**The minimum direct gap across crystals that contain arsenic: a search for a set value**

The aim is to identify, among 12 crystals that contain arsenic, a crystal whose minimum direct gap is 5.64 eV within 0.20 eV. Candidates are calculated sequentially with PBE, using Quantum ESPRESSO 7.5. Geometries were taken from a prior relaxation with r2SCAN.

The mean atomic mass of each candidate is already known and is listed below.

| candidate | structure | mean atomic mass (u) |
|---|---|---|
| SiGeAs2O | P2_1 | 53.3 |
| Li7VAs4 | C2/c | 33.3 |
| AlIn2As3 | Imm2 | 80.2 |
| ZnGeAs2 | I-42d | 72.0 |
| Si3As3N | P6_3/m | 46.1 |
| NaAsIN | R3m | 59.7 |
| CsAsF6 | R-3 | 40.2 |
| TlAsF6 | R-3 | 49.2 |
| KAsF6 | R-3 | 28.5 |
| Al2BAs3 | P3m1 | 48.3 |
| Li7TaAs4 | C2/c | 44.1 |
| NaAsNCl | R3m | 36.8 |

Earlier results show that for crystals that contain arsenic the minimum direct gap is mostly smaller when the mean atomic mass is higher. The choice of candidates follows this trend.

1. Starting with Li7TaAs4, the calculated minimum direct gap is 1.80 eV.
2. As the result lies below the target, KAsF6 is chosen next for its lower mean atomic mass of 28.5 u. It yields 5.59 eV.

The value is within the tolerance of the target, so this is the crystal that was looked for, and two runs were needed.